**Li2TaNbO6 (R-3): setting the volume per atom by biaxial strain in the (0001) plane**

Goal of this search: a volume per atom of 11.032 Å³ for Li2TaNbO6 (R-3), with a tolerance of 0.030 Å³. The setting varied is biaxial strain in the (0001) plane. Calculations use MACE-MPA-0 in MACE 0.3.16. For this search, the available settings are -4.5, -3, -1.5 and 0 %. Values in between cannot be calculated.

Run one is at -3 %. It yields 10.613 Å³.

We know that stretching a crystal usually gives it more volume. The current value is too low. This points to -1.5 % as the next setting. The result is 10.819 Å³.

The linear estimate from the last two runs is +0.1 %. Nearest to that is 0 %, which gives 11.025 Å³.

The result matches 11.032 Å³ within the tolerance. We stop here.